Target: volume per atom of RuMoN2 (P3m1) equal to 9.54 Å³, tolerance 0.03 Å³. Variable: pressure. Method: r2SCAN. Program: the unnamed code. Runs are available only at the following settings: 0, 5, 10, 15 and 20 GPa.

The first run is made at 0 GPa and gives 10.18 Å³. As pressure lowers the volume per atom, a value that is too high indicates on which side to continue. The next run uses 10 GPa and yields 9.84 Å³. A straight line through the last two runs reaches the target at about 18.8 GPa. The nearest available setting is 20 GPa, which gives 9.55 Å³. This meets the target within the tolerance, which concludes the search.